### Selecting among crystals that contain indium by longitudinal speed of sound

Which of 9 crystals that contain indium has a longitudinal speed of sound of 4.37 km/s, within 0.10 km/s? The longitudinal speed of sound is determined for one candidate at a time with the unnamed code using PBEsol. For all candidates the mean atomic mass is available in advance, as the following table shows.

| candidate | mean atomic mass (u) |
|---|---|
| Al2Ga2InN5 (Imm2) | 37.8 |
| Ga3In2As5 (C2) | 81.3 |
| YAlIn2O6 (R3) | 44.2 |
| In5As4P (Imm2) | 90.5 |
| Al2GaInP4 (Pm) | 45.3 |
| AlInS3 (R3c) | 47.6 |
| InAuPdSb (P3m1) | 135.0 |
| In2Ni3Au (P6/mmm) | 100.4 |
| InAuPd2Sn (P3m1) | 128.7 |

Among crystals that contain indium, earlier results indicate that a higher mean atomic mass mostly goes together with a lower longitudinal speed of sound, which served as a guide in selecting the next candidate.

1. The search starts with AlInS3, for which the calculation gives 5.85 km/s.
2. As the result exceeds the target, the search turns to a crystal with a higher mean atomic mass, namely In5As4P (90.5 u), and obtains 4.16 km/s.
3. A straight line through the last two points indicates a mean atomic mass of about 85.2 u, and Ga3In2As5, whose mean atomic mass of 81.3 u is the nearest among the rest, returns 4.36 km/s.

The crystal thus satisfies the requirement, and the search concluded after three runs.